Sr2HfSnO6 (P4/mmm): finding the pressure that gives a wanted mean nearest-neighbour distance

The aim here is to find the pressure at which Sr2HfSnO6 (P4/mmm) has a mean nearest-neighbour distance of 2.1544 Å, to within 0.0020 Å. The runs were done with LDA in VASP. Bear in mind that we can only look at 0, 3, 6, 9 and 12 GPa, since those are the settings for which runs can be done here.

Starting from 6 GPa, the first result is 2.1641 Å. The value so far is too high. Since pressure usually brings the atoms closer together, the next setting to try is 12 GPa, which gives 2.1442 Å. A straight line through the last two runs reaches the target at about 8.9 GPa. The nearest available setting is 9 GPa, which gives 2.1538 Å. That meets the target within the tolerance, which ends the search after three runs.